I wanted to find the pressure at which the volume per atom of Al2NiCuRu2 (P4mm) reaches 11.628 Å³, within 0.050 Å³, using WC calculations in SIESTA. The available settings are limited to 0, 5, 10 and 20 GPa, and I have no runs at any other value.

Starting point: 0 GPa, result 12.609 Å³. The value so far is too high. Since pressure lowers the volume per atom, I moved to 10 GPa, which gave 12.069 Å³. The linear estimate from the two latest runs is 18.2 GPa. Taking the nearest setting, 20 GPa, I obtained 11.636 Å³. The result lies within the tolerance of the target, so no further runs are needed.